# Selection of a crystal by longitudinal speed of sound from crystals of space group Pmm2

Which of 11 crystals of space group Pmm2 has a longitudinal speed of sound of 6.5 km/s, within 0.1 km/s? We calculated the longitudinal speed of sound with MACE-MPA-0 in MACE 0.3.16, one candidate at a time. The mean nearest-neighbour distance of each candidate, known from earlier calculations, is listed in the following table.

```
candidate       mean nearest-neighbour distance (Å)
TaVCN                                         2.162
Al2GaIn3Sb3As3                                2.610
NiCu5Sn2                                      2.627
TaZn2SbAs4                                    2.516
MnCoNiPd                                      2.517
CoNi6Pt                                       2.491
VWC2                                          2.145
MnFe2Ni6Pt3                                   2.557
CrFeCoNi                                      2.471
Fe5Ni4AgPt2                                   2.609
ZnHgSeS                                       2.472
```

Among crystals of space group Pmm2, a larger mean nearest-neighbour distance has mostly been found together with a lower longitudinal speed of sound in earlier results, and the selection of candidates was guided accordingly. The search started with Al2GaIn3Sb3As3, whose longitudinal speed of sound comes out as 4.0 km/s. As the result falls short of the target, we turned to a crystal with a smaller mean nearest-neighbour distance, namely TaVCN (2.162 Å), which yields 6.5 km/s. This crystal thus satisfies the target of 6.5 km/s within the tolerance and is the one sought.